We have 12 point defects in crystals that contain oxygen and want one with a defect formation energy of 6.12 eV, within 0.60 eV. The defect formation energy is calculated for one candidate at a time, with r2SCAN using VASP. The following table shows the outward shift of the neighbours of the candidates, as found in earlier calculations.

```
candidate   crystal structure                                             defect  mean outward shift of neighbours (Å)
Y2ScAlO6                  R-3                        Y vacancy, cell of 39 atoms                                   0.2
Zr3SiO8                 P-43m                       Si vacancy, cell of 47 atoms                                   0.3
HfTiO4                  I-4m2                       Ti vacancy, cell of 29 atoms                                   0.2
NaReO4                 I4_1/a                       Na vacancy, cell of 23 atoms                                   0.1
ZrTi2Pb3O9                 Pm  Zr-on-Ti antisite (5-fold site), cell of 30 atoms                                   0.1
MgTaNbO6               P4_2nm          O vacancy (site 2 of 3), cell of 35 atoms                                   0.1
ZrNbO4                  P-4m2                       Zr vacancy, cell of 23 atoms                                   0.3
Ba2ZrTiO6               Fm-3m                       Ba vacancy, cell of 39 atoms                                   0.1
Rb3NbO8                 I-42m        Rb vacancy (12-fold site), cell of 23 atoms                                   0.1
MgZn2O3                 P-3m1         O vacancy (next to 6 Zn), cell of 23 atoms                                  -0.1
ZrTiNO                    R3m                       Ti vacancy, cell of 27 atoms                                   0.1
MgAlInO4                 Imma                       Mg vacancy, cell of 27 atoms                                   0.2
```

The choice is guided by earlier results for point defects in crystals that contain oxygen. In these, a larger outward shift of the neighbours mostly comes with a higher defect formation energy.

The first candidate is the Si vacancy in Zr3SiO8, with a defect formation energy of 14.59 eV. This is above the target. A smaller outward shift of the neighbours should help. The Na vacancy in NaReO4 has an outward shift of the neighbours of 0.1 Å, and its result is 6.28 eV. Since the result lies within the tolerance of the target, this is the crystal we were searching for.